**Searching among crystals that contain magnesium for a target transverse speed of sound**

Which of 13 crystals that contain magnesium has a transverse speed of sound of 3.921 km/s, within 0.100 km/s? The transverse speed of sound is calculated for one candidate at a time with PBEsol in the unnamed plane-wave code. For each candidate, the mean nearest-neighbour distance from earlier calculations is given in the table below.

| candidate | mean nearest-neighbour distance (Å) |
|---|---|
| MgF2 (Pbcn) | 1.97 |
| MgCO3 (R-3c) | 1.45 |
| Mg3GaN (Pm-3m) | 2.31 |
| Mg3ZnF8 (Immm) | 2.00 |
| Mg2ZnCd2Te5 (R3m) | 2.74 |
| MgZn4Te5 (I-4m2) | 2.65 |
| MgSnSe3 (R-3) | 2.66 |
| MgGeBi2 (I-42d) | 2.77 |
| Mg2AlAgS4 (I-42m) | 2.34 |
| MgPt2W (P4/mmm) | 2.76 |
| MgPbO3 (R3c) | 2.08 |
| MgBeGe2As4 (I-4) | 2.35 |
| MgTe (NiAs type) | 2.95 |

Among crystals that contain magnesium, a larger mean nearest-neighbour distance has mostly gone together with a lower transverse speed of sound in earlier results, and the choice of candidates is guided by this.

For MgPbO3, the first candidate, the transverse speed of sound comes out as 2.973 km/s.

Because this is too low, the search moves to MgCO3, a crystal with a smaller mean nearest-neighbour distance of 1.45 Å. Its result is 4.677 km/s.

This is too high, so a crystal with a larger mean nearest-neighbour distance comes next: MgF2, whose mean nearest-neighbour distance is 1.97 Å. It gives 3.893 km/s.

This value agrees with the target of 3.921 km/s within the tolerance, so this crystal is the one looked for.